Which biaxial strain in the (001) plane gives Ta4Ru2N3 (C2/m) the mean nearest-neighbour distance we want?

Using MACE-MPA-0 in MACE, I look for the biaxial strain in the (001) plane at which the mean nearest-neighbour distance of Ta4Ru2N3 (C2/m) equals 2.103 Å, within 0.001 Å. Keep in mind that the calculations cover just -0.75, 0, +0.75 and +1.5 %. Values in between were not computed.

At −0.75 %, the first result is 2.098 Å. With the value too low, I look at what we know: stretching a crystal usually moves its atoms apart. This points me to +0.75 %, and that run gives 2.107 Å.

According to a linear estimate from the last two runs, about +0.08 % should hit the target. The nearest available choice is 0 %. It yields 2.103 Å. That is close enough to 2.103 Å, and the search ends.